**Finding the biaxial strain in the (001) plane that gives Si3Sn (Fmm2) the wanted mean nearest-neighbour distance**

In this exercise, the biaxial strain in the (001) plane is varied until the mean nearest-neighbour distance of Si3Sn (Fmm2) lies within 0.0005 Å of 2.4133 Å. The mean nearest-neighbour distance is calculated with LDA in SIESTA 5.4.2. The settings that can be run are -0.5, 0, +0.5 and +1 %, and nothing in between.

We start at -0.5 % and obtain 2.4064 Å. So far the result is too low, and it is known that stretching a crystal usually moves its atoms apart. The search therefore continues with +0.5 % and obtains 2.4134 Å. Since this is within the tolerance, no further runs are needed. In total the search took two runs.